# Crystals of space group I4/mmm and their volumes per atom: finding a match

The goal is a volume per atom of 7.9 Å³, with a tolerance of 0.4 Å³, among 14 crystals of space group I4/mmm. We work through them one by one with MACE-MPA-0 calculations in MACE. We start with the mean atomic mass, which is known for all of them.

| candidate | mean atomic mass (u) |
|---|---|
| Ce2CuS4 | 67.43 |
| CsLaBi | 160.27 |
| TaNb2C3 | 67.13 |
| Hf4VC5 | 82.50 |
| Ba4ZrHfPb2O12 | 71.27 |
| Sc2CuO4 | 31.06 |
| HfCo2Si2 | 70.51 |
| NiIrRu2 | 113.26 |
| Ba2CaGe4PbO12 | 50.22 |
| Ca2CuCl2O2 | 35.23 |
| TiSi2O6 | 22.23 |
| Na2Ti2Sb2O | 57.32 |
| BaCu2As2 | 82.85 |
| Ti2Pd | 67.38 |

Earlier results for crystals of space group I4/mmm show that those with a higher mean atomic mass mostly have a larger volume per atom. That gives us a way to choose the next candidate.

Let's begin with Na2Ti2Sb2O. Its volume per atom is 20.5 Å³.

Too high. We go to a lower mean atomic mass and take Sc2CuO4, whose mean atomic mass is 31.06 u. That gives 10.9 Å³.

Fitting a straight line through the last two results gives a mean atomic mass near 22.85 u. We pick TiSi2O6, at 22.23 u, the nearest one left, and get 8.2 Å³.

Since the result is within the tolerance of the target value, this is the crystal we wanted.